### Finding the uniaxial strain along z that gives ZnSiP2 (chalcopyrite) the right pressure

Calculations with PBE in the unnamed code are used to track down the uniaxial strain along z at which the pressure of ZnSiP2 (chalcopyrite) comes to -0.66 GPa, allowing a margin of 0.09 GPa. Because runs can only be performed at +0.75, +1.5, +2.25 and +3 %, the question comes down to choosing among these settings.

The first run, at +1.5 %, gives -1.23 GPa.

It is known that stretching a crystal lowers the pressure in it. Since the value found so far is too low, the search shifts accordingly to +0.75 %, where the result is -0.63 GPa.

That is within the tolerance, so the search ends there, after two runs.